Which of 13 crystals that contain tantalum has an effective electron mass of 0.955 mₑ, within 0.040 mₑ? The effective electron mass is calculated with PBE in VASP for one candidate at a time. Previous calculations provide the band gap for all candidates.

| candidate | band gap (eV) |
|---|---|
| Ba2LaTaO6 (Amm2) | 2.733 |
| SrLi2TaNbO7 (I4mm) | 1.607 |
| MgTaNbO6 (P4_2nm) | 2.460 |
| TaSbN2O (Fmmm) | 0.368 |
| YTaPb2S6 (C2/m) | 0.726 |
| KLa2TaO6 (P4mm) | 2.069 |
| Na2TaSbO6 (R-3) | 2.731 |
| ScTaPb2O6 (Fm-3m) | 2.593 |
| TaAg2AsO6 (R-3) | 1.310 |
| LaYTa2O8 (P2) | 3.946 |
| LuTa2BiSe8 (Cm) | 0.518 |
| Na2TaAsO6 (R-3) | 2.345 |
| Ta2ZnO6 (P4_2/mnm) | 2.853 |

For crystals that contain tantalum, previous results indicate that the effective electron mass is mostly larger where the band gap is larger. The search uses this to select candidates.

The search starts with Na2TaSbO6, which gives 0.463 mₑ.

This is too low, so a crystal with a larger band gap comes next: LaYTa2O8, with a band gap of 3.946 eV. It gives 1.795 mₑ.

The last two results, joined by a straight line, point to a band gap of about 3.180 eV. The next candidate is Ta2ZnO6, whose band gap of 2.853 eV comes closest, and it gives 0.949 mₑ.

The value matches 0.955 mₑ within the tolerance, so this is the crystal sought.